## Which strain along [0001] under uniaxial stress gives AlCuO2 (P6_3/mmc) the wanted minimum optical phonon frequency

The aim is to find the strain along [0001] under uniaxial stress at which the minimum optical phonon frequency of AlCuO2 (P6_3/mmc) comes to 70.61 cm⁻¹, within 2.00 cm⁻¹, using PBEsol calculations in GPAW. The accessible settings are limited to -4.5, -3, -1.5 and 0 %, and no intermediate values can be run.

A first run at -4.5 % yields 32.50 cm⁻¹. With the first run at the end of the available range and its result too low, all remaining candidates lie on one side. -3 % is tried next and gives 51.41 cm⁻¹. Next, a linear estimate through the last two runs gives about -1.5 %, so the run is made at -1.5 %, the nearest available. It gives 63.18 cm⁻¹. The last two runs, joined by a straight line, put the target near -0.6 %. 0 % is the closest available setting and gives 71.54 cm⁻¹. This is within the tolerance of the target, and the search ends.